Among 9 crystals of four elements, we seek a crystal whose formation energy equals -0.909 eV/atom to within 0.100 eV/atom. Candidates are calculated one after the other with PBEsol, using VASP.

Values of the mean nearest-neighbour distance are available for every candidate from prior calculations. They are given in the table.

| candidate | structure | mean nearest-neighbour distance (Å) |
|---|---|---|
| YAlIn2N4 | I-4m2 | 2.1609 |
| K2TiWO6 | P4/mmm | 2.0794 |
| MgAlSe2I | P2/m | 2.5929 |
| ZrTi2NbO8 | C2/m | 1.9911 |
| Ti2Ta2CN | P3m1 | 2.1225 |
| BaSc2B2O7 | R32 | 1.6192 |
| Al2In3SbN4 | Cm | 2.0740 |
| Zn3Cd3Se5S | P3m1 | 2.4889 |
| Ca2TiSiO6 | P4/mmm | 1.9638 |

Within crystals of four elements, those with a larger mean nearest-neighbour distance have in earlier results mostly shown a higher formation energy. The next candidate is chosen with this in mind.

For BaSc2B2O7, the first candidate, the calculation gives -3.026 eV/atom. The result falls short of the target. The next candidate is therefore Ti2Ta2CN, whose mean nearest-neighbour distance is larger at 2.1225 Å. Its result is -0.961 eV/atom. This is the crystal that was looked for, and the search stops here.